Calculations with PET-OMat-S in UPET 0.3.1 determine the biaxial strain in the (001) plane at which the in-plane stress of SrLi3AlTe4 (P-43m) comes to 0.5 GPa, within 0.1 GPa. Calculations are available only at -2, -1, +1 and +2 %.

A first run at −1 % yields −0.5 GPa. So far the value is too low, and more stretching needs more tensile stress. This points to +2 %, which gives 0.9 GPa. A linear estimate from the last two runs puts the target near +1.1 %. The closest setting available is +1 %, which gives 0.5 GPa. This meets the target within the tolerance, and no further runs are needed.

The table lists every run above in the order in which it was made.

```
strain (%),in-plane stress (GPa)
-1,-0.5
2,0.9
1,0.5
```